The task is to find the biaxial strain in the (0001) plane at which MgZn2CdO4 (R3m) has a mean nearest-neighbour distance of 2.022 Å, to within 0.001 Å. I use SevenNet-0 in SevenNet 0.13.0 for the runs. Calculations can be run at -1.5, -0.75, 0, +0.75 and +1.5 %, but not at values in between or beyond these.

I start at +1.5 %, which gives 2.025 Å. So far the result has been too high. Stretching a crystal usually moves its atoms apart, which is why I chose 0 % for the next run. The result was 2.019 Å. A straight line through the last two runs reaches the target at about +0.75 %. The nearest available setting is +0.75 %, which gives 2.022 Å. This result is close enough to the target of 2.022 Å, and I end the search after three runs.